**Density of crystals that contain scandium: search for a target value**

Which of 11 crystals that contain scandium has a density of 5.918 g/cm³, within 0.100 g/cm³? Candidates were calculated one at a time with LDA in CP2K 2026.2. Known values of the mean atomic mass for the candidates were as follows:

```
candidate    structure  mean atomic mass (u)
Sc6GaN7           R-3m                  31.3
YScIn2N4          C2/m                  52.4
Sc2Al2GaP5        Imm2                  36.8
Sc3AlN4          P-6m2                  27.2
Sc2GeSb2Te7       P3m1                 108.3
YScN2         I4_1/amd                  40.5
Sc2Ge2Te5         P3m1                  97.0
ScAlGa2N4           Pm                  33.4
ScSbTe2Se          R3m                 100.2
YSc3Al3N7          R3m                  28.8
ScInO3              Cm                  41.6
```

The choice was guided by earlier results for crystals that contain scandium, in which a higher mean atomic mass mostly went with a higher density.

1. The calculation for Sc2Al2GaP5, taken first, gave 2.826 g/cm³.
2. Too low, so the search moved to a higher mean atomic mass, choosing Sc2GeSb2Te7 at 108.3 u. It gave 6.224 g/cm³.
3. By a straight line through the last two points, the target lay at a mean atomic mass of about 101.9 u. Among the remaining candidates ScSbTe2Se was nearest (100.2 u) and gave 6.071 g/cm³.
4. A straight line through the last two results put the target at a mean atomic mass of about 92.1 u. Of the candidates left, Sc2Ge2Te5 came nearest, at 97.0 u, and gave 5.937 g/cm³.

This crystal met the target within the tolerance, so the search ended here.